### Search among titanium vacancies for a given defect formation energy

13 titanium vacancies. Looking for a defect formation energy of 3.970 eV (within 0.200 eV). One calculation per candidate, PBE in VASP. Each candidate already has a calculated maximum shift of a host atom. The values are below.

| candidate | crystal structure | defect | max. shift of a host atom (Å) |
|---|---|---|---|
| Ti4AlInN2 | P-6m2 | Ti vacancy (site 1 of 2), cell of 31 atoms | 0.09 |
| HfTi2Si3C6 | P31m | Ti vacancy, cell of 35 atoms | 0.26 |
| TiNbSi4 | F222 | Ti vacancy, cell of 35 atoms | 0.14 |
| TiBe12 | I4/mmm | Ti vacancy, cell of 51 atoms | 0.05 |
| ZrHfTi2N4 | I-4m2 | Ti vacancy (site 1 of 2), cell of 31 atoms | 0.10 |
| TiAlCu | P3m1 | Ti vacancy, cell of 26 atoms | 0.06 |
| ScTi3N4 | Pm-3m | Ti vacancy, cell of 31 atoms | 0.13 |
| TiSi2 | Fddd | Ti vacancy, cell of 35 atoms | 0.13 |
| TiW | Cmmm | Ti vacancy, cell of 31 atoms | 0.21 |
| Zr3Ti2Si3 | P6_3/mcm | Ti vacancy, cell of 31 atoms | 0.12 |
| BaCaTi2O6 | Amm2 | Ti vacancy, cell of 29 atoms | 1.51 |
| Ti2CN | P4/mmm | Ti vacancy (next to 4 C and 2 N), cell of 31 atoms | 0.08 |
| TiN | I4/mmm | Ti vacancy, +3.6% biaxial strain in the (001) plane, cell of 31 atoms | 0.08 |

For titanium vacancies, a larger maximum shift of a host atom mostly goes with a higher defect formation energy. That is from earlier results. We use it to pick the next candidate.

First calculation, the Ti vacancy in BaCaTi2O6: 11.477 eV. Over target, so smaller maximum shift of a host atom next. Candidate the Ti vacancy in HfTi2Si3C6, maximum shift of a host atom 0.26 Å. Result: 7.309 eV. Too high. Next comes the Ti vacancy in TiBe12, whose maximum shift of a host atom is smaller at 0.05 Å. Its result is 2.320 eV. Linear estimate: maximum shift of a host atom near 0.12 Å. Nearest remaining candidate is the Ti vacancy in Zr3Ti2Si3, at 0.12 Å. Got 3.148 eV. This is below the target, so a crystal with a larger maximum shift of a host atom is next: the Ti vacancy in TiNbSi4, with 0.14 Å. It gives 3.864 eV. So this crystal meets the target of 3.970 eV. Search finished after five runs.